The question was at which biaxial strain in the (001) plane the effective electron mass of CeO2 (fluorite) came to 2.714 mₑ, within 0.006 mₑ. This was answered by PBEsol calculations in CP2K. Runs were possible only at -1.5, -0.75, 0, +0.75 and +1.5 %.

First run at -1.5 %: 2.680 mₑ. The result of the first run, made at an end of the range of settings, was too low. That left only the settings on one side. -0.75 % was tried next and gave 2.700 mₑ. From a straight line through the last two points, the target lay at about -0.23 %. At 0 %, the nearest available setting, the result was 2.730 mₑ. Between the neighbouring settings -0.75 % and 0 % the result crossed the target, 2.714 mₑ, but neither run landed within the tolerance. Best result: -0.75 %, giving 2.700 mₑ. A straight-line estimate placed the target near -0.40 %.